To find the biaxial strain in the (0001) plane that brings the mean nearest-neighbour distance of ZnSe (wurtzite) to 2.4597 Å (tolerance 0.0010 Å), we ran a series of PBE+D3(BJ) calculations in GPAW. Within this study, runs can be made at -0.75, 0, +0.75 and +1.5 % and at no other setting.

At +0.75 %, the initial calculation yields 2.4560 Å.

At this stage the result was too low. It is known that stretching a crystal usually moves its atoms apart, so +1.5 % was chosen next, giving 2.4591 Å.

No further settings were tried, as this value falls within the tolerance. The search thus required two runs.